Finding a crystal with a given mean nearest-neighbour distance among crystals that contain germanium

We search 10 crystals that contain germanium for one with a mean nearest-neighbour distance of 2.435 Å, within 0.040 Å. One candidate at a time is calculated with SevenNet-l3i5 in SevenNet. The following table shows each candidate with its known mean atomic mass.

| candidate | mean atomic mass (u) |
|---|---|
| Ni2Pd2SiGe (P-6) | 71.82 |
| WMoSi2Ge2 (Cm) | 80.20 |
| Si3Ge3N8 (R3) | 29.59 |
| Hf2SiGeO8 (Cmmm) | 48.81 |
| SiGe3 (C2/m) | 61.49 |
| SrAg2Ge2 (I4/mmm) | 89.72 |
| ZrGe2SnO6 (Amm2) | 45.12 |
| SiGeN2O (Cc) | 28.95 |
| LaGeNO2 (I2_12_12_1) | 51.51 |
| Mg2Ge5SnO8 (Pm) | 41.15 |

Earlier results for crystals that contain germanium show that those with a higher mean atomic mass mostly have a larger mean nearest-neighbour distance. This rule guides the choice of the next candidate.

1. Candidate 1 is SrAg2Ge2, with a calculated mean nearest-neighbour distance of 2.757 Å.
2. To lower the result, we choose a lower mean atomic mass. The candidate Ni2Pd2SiGe (71.82 u) gives 2.405 Å.

This crystal meets the target of 2.435 Å within the tolerance. The search ends here, after two runs.